# Which of the crystals of three elements meets a target volume per atom

Which of 14 crystals of three elements has a volume per atom of 24.970 Å³, within 0.900 Å³? The volume per atom is calculated with PET-OMat-S+D3(BJ) in UPET, one candidate at a time.

The table below gives the known mean atomic mass of each candidate.

| candidate | structure | mean atomic mass (u) |
|---|---|---|
| CdHg3I8 | P-42m | 144 |
| CsKSe3 | Cm | 82 |
| YScN2 | P4/mmm | 40 |
| GaIn3O6 | R3 | 51 |
| Sn3SeS5 | R3 | 66 |
| Ga4SbAs5 | I-4 | 78 |
| MoSeS | C2/m | 69 |
| Zn3CdTe4 | Pmm2 | 102 |
| H4SeC7 | Pbca | 14 |
| CuAgF4 | P2_1/c | 41 |
| GaIn3Te4 | P3m1 | 116 |
| La2MgO4 | I4/mmm | 52 |
| In2AsP | R3m | 84 |
| ScNiSb | half-Heusler | 75 |

Previous results for crystals of three elements point to a simple pattern. Where the mean atomic mass is higher, the volume per atom is mostly larger as well, and the search follows that.

1. The search opens with ScNiSb, and the result is 18.239 Å³.
2. Below target. Next is Zn3CdTe4, chosen for its higher mean atomic mass (102 u), and it gives 29.684 Å³.
3. A linear estimate from the last two results points to a mean atomic mass of about 91 u. The closest remaining candidate is In2AsP (84 u), which gives 27.047 Å³.
4. That is too high, so a crystal with a lower mean atomic mass is next: Ga4SbAs5, whose mean atomic mass is 78 u. It gives 25.002 Å³.

That matches 24.970 Å³ closely enough, so this crystal is the one.